Screening crystals that contain sodium for a given minimum direct gap

Here is how I searched 9 crystals that contain sodium for a minimum direct gap of 6.49 eV, to within 0.20 eV. Each candidate was calculated separately with r2SCANh in VASP. The atomic positions and cells were taken from a prior PBE relaxation.

These are the candidates, each with its known mean atomic mass:

| candidate | structure | mean atomic mass (u) |
|---|---|---|
| KNaTiF6 | F-43m | 25 |
| NaLaBiI | P4/mmm | 124 |
| NaLuBiI | P4/mmm | 133 |
| Na2ClF | P4/mmm | 25 |
| NaVO3 | C2/c | 24 |
| KNaTe2H2 | Pm | 53 |
| NaTiTlF6 | F-43m | 43 |
| NaMnAs | P4/nmm | 51 |
| RbNaTiF6 | F-43m | 30 |

Among crystals that contain sodium, a higher mean atomic mass has mostly gone with a smaller minimum direct gap in earlier results. I let that steer which candidate to try. The first candidate was Na2ClF. Its minimum direct gap is 6.80 eV. That was too high. I tried RbNaTiF6 next, with a mean atomic mass of 30 u, which is higher, and found 6.39 eV. So this one fits, and I did not need to look further.